**Setting biaxial strain in the (001) plane so that WMoO6 (Imma) has the wanted density**

Which biaxial strain in the (001) plane gives WMoO6 (Imma) a density of 5.379 g/cm³, within 0.010 g/cm³? Each run is a PET-MAD-S 1.6 calculation in UPET 0.3.1. Runs are limited to -1.5, 0, +1.5 and +3 %.

At 0 % the calculation gives 5.540 g/cm³. The value so far is too high. Since stretching a crystal usually lowers its density, the next setting is +1.5 %, which gives 5.465 g/cm³. On a straight line through the last two runs, the target falls at about +3.2 %. The run at +3 %, closest to that, gives 5.380 g/cm³. This meets the target within the tolerance, and no further runs are needed.